For Mg3Cd3SeS5 (P3m1) I looked for the shear strain between [1-100] and [11-20] that gives a minimum direct gap of 1.696 eV, accepting a deviation of up to 0.007 eV. The calculations were done with PBE+D3(BJ) in SIESTA. Before these calculations, all structures had been relaxed with PBE. I can run the calculation at 0, +2.25, +4.5 and +6.75 % and at no other setting.

At +6.75 % the result is 1.645 eV. I began at one end of the available settings. The value was too low, so the only settings left to try were on one side, and I continued with +4.5 %. It gave 1.700 eV. This is close enough to the target of 1.696 eV, and the search ends after two runs. If I interpolate between the runs, 1.696 eV itself would fall at about +4.66 %.